GeSnTe2 (R-3m): finding the strain along [11-20] under uniaxial stress that gives a target volume per atom

This study searches for the strain along [11-20] under uniaxial stress that brings the volume per atom of GeSnTe2 (R-3m) to 29.973 Å³, to within 0.010 Å³, using PET-OMat-S calculations in UPET. Only the settings -1, 0, +1 and +2 % were available for the runs.

The first run, at 0 %, gives 29.866 Å³. At this point the result is too low. It is known that stretching a crystal usually gives it more volume. This points the search toward +2 %, where the value is 30.075 Å³.

According to a straight line through the previous two runs, the target lies at about +1.0 %. At +1 %, the setting closest to this, the calculation gives 29.971 Å³. This meets the target of 29.973 Å³ within the tolerance, so the search stops after three runs.